This entry documents a search for the strain along [010] under uniaxial stress at which Co2PdPbO4 (P2/m) attains a volume per atom of 11.69 Å³ (tolerance 0.01 Å³), using PET-OMat-S in UPET. Calculations are available only at the following settings: -1.5, -0.75, 0, +0.75 and +1.5 %.

Starting at 0 %, the value obtained is 11.75 Å³. As stretching a crystal usually gives it more volume, and the value obtained so far was too high, the search continued with -1.5 %. The result was 11.65 Å³. A straight line through the last two runs reaches the target at about -0.90 %. The nearest available setting is -0.75 %, which gives 11.69 Å³. The result is close enough to 11.69 Å³, so no further runs are needed. The search took three runs.